## Screening crystals that contain gallium by band gap

The search covers 15 crystals that contain gallium. The goal is a band gap of 3.947 eV within 0.200 eV, calculated for each candidate in turn with HSEsol in the unnamed plane-wave code. The crystal structures were relaxed with PBE before these calculations.

For each candidate you already know the mean atomic mass, as listed here.

| candidate | mean atomic mass (u) |
|---|---|
| Ga2SbP (R3m) | 73 |
| AlGa2In2As5 (R3m) | 77 |
| GaBO3 (R-3c) | 26 |
| GaIn2P3 (Imm2) | 65 |
| ScAl3Ga2N6 (C2/m) | 29 |
| Ga2PN (P-4m2) | 46 |
| ScGaIn2N4 (I-4) | 50 |
| LuGa3O6 (Cm) | 48 |
| Ga2SbP (F-43m) | 73 |
| Ga2SbP (P-4m2) | 73 |
| GaN (zinc blende) | 42 |
| GaIn3Sb4 (Cm) | 113 |
| AlGa2In3As3P3 (P31c) | 69 |
| AlGaO3 (cubic perovskite) | 29 |
| Ga5As2P3 (R3m) | 59 |

Past results for crystals that contain gallium guide the search. In these crystals a higher mean atomic mass mostly means a smaller band gap. The search begins with AlGa2In3As3P3. The calculation yields a band gap of 0.691 eV. The result lies below the target. You move to a lower mean atomic mass and pick GaBO3 (26 u), which yields 5.647 eV. A straight line through the last two results puts the target at a mean atomic mass of about 41 u. Of the candidates left, GaN comes nearest with 42 u, and it gives 2.700 eV. The value is too low. Next is ScAl3Ga2N6, whose mean atomic mass of 29 u is lower, and the result is 4.065 eV. That matches the target of 3.947 eV, and the search ends after four runs.